Among 10 crystals of space group R3m, I searched for one whose minimum direct gap is 2.501 eV to within 0.050 eV. Each candidate was calculated separately with LDA in FLEUR MaX-R8.1. The crystal structures were relaxed beforehand with rev-vdW-DF2.

The table below lists the mean atomic mass of each candidate, which was already known.

```json
[
  {"candidate": "MoTe2", "mean atomic mass (u)": 117.0},
  {"candidate": "ZnSnSeS", "mean atomic mass (u)": 73.8},
  {"candidate": "MoSe2", "mean atomic mass (u)": 84.6},
  {"candidate": "Ge2TeS", "mean atomic mass (u)": 76.2},
  {"candidate": "AgPO3", "mean atomic mass (u)": 37.4},
  {"candidate": "GeSnSb2Te5", "mean atomic mass (u)": 119.2},
  {"candidate": "GeSb2Te2S2", "mean atomic mass (u)": 90.8},
  {"candidate": "ScBN2", "mean atomic mass (u)": 20.9},
  {"candidate": "WTeS", "mean atomic mass (u)": 114.5},
  {"candidate": "MoS2", "mean atomic mass (u)": 53.4}
]
```

To choose among the candidates, I rely on earlier results for crystals of space group R3m, which show that those with a higher mean atomic mass mostly have a smaller minimum direct gap.

1. My first calculation was for ZnSnSeS. It gave 0.799 eV.
2. The result is below the target. Next came ScBN2, with a lower mean atomic mass of 20.9 u, which gave 2.528 eV.

This is the crystal the search was meant to find, and no further candidates need checking.